Target: a mean nearest-neighbour distance of 2.478 Å within 0.050 Å, among 15 crystals that contain indium. Each candidate was calculated individually with PET-MAD-S 1.6 using UPET 0.3.1.

Known values of the mean atomic mass for the candidates are as follows.

| candidate | mean atomic mass (u) |
|---|---|
| In2AsP (P3m1) | 84 |
| GaIn3As4 (Pmm2) | 89 |
| AlInB2N4 (Cm) | 27 |
| BaSrIn6 (Fm-3m) | 114 |
| InSb2 (P6/mmm) | 119 |
| Ga4InP5 (Cm) | 55 |
| Ga4In3As7 (R3m) | 82 |
| AlGa5InSb7 (R3m) | 96 |
| YScIn2N4 (R-3m) | 52 |
| Al2In2AsN3 (Pm) | 50 |
| AlGa5In2N8 (P3m1) | 45 |
| AlGaIn2N4 (Cm) | 48 |
| Ta2InC (P6_3/mmc) | 122 |
| TaInO4 (P2/c) | 60 |
| InCuTe2 (C2/m) | 108 |

For crystals that contain indium, earlier results indicate that the mean nearest-neighbour distance tends to be larger when the mean atomic mass is higher. This was used to select the next candidate.

Starting with AlInB2N4, the mean nearest-neighbour distance comes out as 1.611 Å. The result is too low. The next candidate, Ga4In3As7, has a higher mean atomic mass (82 u) and gives 2.493 Å. The result matches the target of 2.478 Å within the tolerance, so this is the crystal sought.